# Search over strain along [001] under uniaxial stress for a given uniaxial stress of SnPbTeSe (P4/mmm)

For SnPbTeSe (P4/mmm), we look for the strain along [001] under uniaxial stress at which the uniaxial stress equals 2.789 GPa within a tolerance of 0.300 GPa. The answer is found by running PBEsol calculations in Quantum ESPRESSO 7.5 at several settings. Runs can be carried out at -3, -1.5, +1.5 and +3 % and at no other settings.

Starting at -3 %, the value obtained is -4.781 GPa.

The value so far was too low, and since more stretching needs more tensile stress, the search moved to +1.5 %, which gave 1.841 GPa.

That step moved toward the target without reaching it. Going further in the same direction, the run at +3 % gives 3.333 GPa.

No setting met the tolerance. +1.5 % and +3 % are neighbouring settings whose results lie on either side of the target of 2.789 GPa, but neither comes close enough. The closer of the two is +3 %, with 3.333 GPa, and a straight line between the two results reaches the target at about +2.5 %.